Calculations with LDA, performed in CP2K, are used to locate the biaxial strain in its plane at which Al2TeSe (single layer) has a minimum direct gap of 1.859 eV, within 0.002 eV. Relaxation of the crystal structures preceded these calculations and was carried out with PBEsol. Calculations are available only at the following settings: -1, 0, +1 and +2 %.

The search begins at 0 %, where the result is 1.854 eV. The result is too low. To learn which way the value moves, a second calculation is made at +2 %, which returns 1.720 eV. The change was in the wrong direction, and the next calculation is placed on the other side, at -1 %. The result is 1.860 eV. The result falls within the tolerance, which concludes the search.